Finding the pressure that gives TiSi2O6 (C222) the wanted minimum direct gap

For TiSi2O6 (C222), we search for the pressure that gives a minimum direct gap of 4.32 eV within 0.01 eV, calculating each setting with rev-vdW-DF2 in CP2K. Keep in mind that calculations are available only at 0, 2, 4 and 6 GPa, so the answer has to be one of these settings.

We start at 2 GPa and obtain 4.26 eV. The result falls short of the target. A second point is needed to see the trend, and at 6 GPa we find 4.37 eV.

Drawing a straight line through the last two results, we expect the target at about 4.2 GPa. The nearest setting we can use is 4 GPa, and it gives 4.32 eV. That is within the tolerance, which ends the search after three runs.